At what share of Cd replaced by Mg does the formation energy of Cd3Cu3P4 (P-43m) come to -0.096 eV/atom, within 0.020 eV/atom? To find out, calculations were run with PBEsol in GPAW 26.7.0. Calculations are available only at the settings 0, 33.3, 66.7 and 100 %.

A first calculation at 100 % gives a value of -0.207 eV/atom. The result of the first run, made at an end of the range, is too low. Only settings on one side are left, and 33.3 % comes next, giving 0.008 eV/atom.

A straight line fitted to the previous two runs crosses the target at about 66 %. The next calculation uses the closest available setting, 66.7 %, and yields -0.098 eV/atom. That result is within the tolerance, and the search is complete after three runs.

Each run mentioned above appears in the table below, listed in the order of its calculation.

| share replaced (%) | formation energy (eV/atom) |
|---|---|
| 100 | -0.207 |
| 33.3 | 0.008 |
| 66.7 | -0.098 |